# Search for the biaxial strain in the (001) plane at which NbC (rock salt) reaches a set density

I want to find the biaxial strain in the (001) plane at which NbC (rock salt) has a density of 7.483 g/cm³, within 0.020 g/cm³. For this, I run PET-OMat-S calculations in UPET. I can run the calculations only at the following settings: 0, +0.75, +1.5 and +2.25 %.

At +1.5 %, the first calculation yields 7.449 g/cm³.

The result so far is too low. Since stretching a crystal usually lowers its density, I move to +0.75 %, which gives 7.536 g/cm³. The search ends without a match. Neighbouring settings +0.75 % and +1.5 % bracket the target of 7.483 g/cm³, yet both results stay outside the tolerance. I record +1.5 % as the closest, with 7.449 g/cm³, and note that linear interpolation puts the target at about +1.21 %.